## Tuning the volume per atom of TaNb3B4 (Pm-3m) by strain along [110] under uniaxial stress

At which strain along [110] under uniaxial stress does the volume per atom of TaNb3B4 (Pm-3m) reach 11.93 Å³, within 0.01 Å³? Calculations with SG4 in VASP answer this. The settings open to calculation are -1.6, -0.8, 0, +0.8 and +1.6 %, and no others.

A first run at +1.6 % yields 12.02 Å³. The value so far is too high. Since stretching a crystal usually gives it more volume, the next run uses +0.8 %, which gives 11.97 Å³. The last two runs, joined by a straight line, put the target at about +0.16 %. The run at 0 %, nearest available, gives 11.92 Å³. The result is within the tolerance, and the search stops.

The table below gives every run in order of execution.

<table>
<tr><th>strain (%)</th><th>volume per atom (Å³)</th></tr>
<tr><td>1.6</td><td>12.02</td></tr>
<tr><td>0.8</td><td>11.97</td></tr>
<tr><td>0</td><td>11.92</td></tr>
</table>